**A search over biaxial strain in the (111) plane for a target minimum direct gap of CdF2 (fluorite)**

Using G0W0@LDA in ABINIT 10.8.3, we look for the biaxial strain in the (111) plane at which the minimum direct gap of CdF2 (fluorite) comes to 6.27 eV, with a tolerance of 0.01 eV. The calculations use crystal structures that we relax beforehand with PBE. We can only run the calculations at 0, +0.8, +1.6 and +2.4 %.

The search starts at 0 %, where the result is 6.38 eV. I start at one end of the range, and the result is too high. This leaves settings on one side only. With +0.8 %, the value becomes 6.31 eV. A linear estimate from the last two points puts the target at about +1.26 %. The closest setting available is +1.6 %, and it yields 6.25 eV. The search ends here without a setting that works. Between +0.8 % and +1.6 % the result crosses 6.27 eV, but both values fall outside the tolerance. Of the two, +1.6 % comes closest with 6.25 eV. A straight line between them hits the target at roughly +1.33 %.